## Which of the crystals of 5 elements has the band gap we want

Here the search runs over 12 crystals of 5 elements: the aim is a band gap of 1.119 eV, within 0.100 eV, and each candidate is calculated on its own with PBE in Quantum ESPRESSO 7.5.

The mean atomic mass of each candidate is already known, and is listed below.

| candidate | structure | mean atomic mass (u) |
|---|---|---|
| BaCaYAsO6 | F-43m | 43.72 |
| CsRbNa4B2O6 | Pmm2 | 30.57 |
| SrCaScVO6 | I-4 | 31.96 |
| ScAl2GaSiO8 | Cm | 24.98 |
| LiNbSbHO6 | R3 | 31.86 |
| Y3AlGa3InN8 | Pm | 45.61 |
| RbHg2BO3F2 | R32 | 64.83 |
| Ta2PtWSi2Ge2 | Pm | 117.78 |
| BaSrLi2B6S12 | P1 | 31.29 |
| Ga3In3SbAs4P | Pm | 83.84 |
| MnH4BrClO2 | Cm | 22.92 |
| Cu2AuAsSe2S2 | Cmm2 | 77.63 |

Previous results for crystals of 5 elements suggest a useful rule: where the mean atomic mass is higher, the band gap is mostly smaller. The search makes use of this.

The search opens with Ga3In3SbAs4P, and the result is 0.000 eV. Since the value is below the target, a crystal with a lower mean atomic mass comes next. RbHg2BO3F2, whose mean atomic mass is 64.83 u, yields 0.925 eV. The last result is too low. Going to a lower mean atomic mass means Y3AlGa3InN8, with 45.61 u, and its result is 1.068 eV. That settles it: this is the crystal that meets the target of 1.119 eV.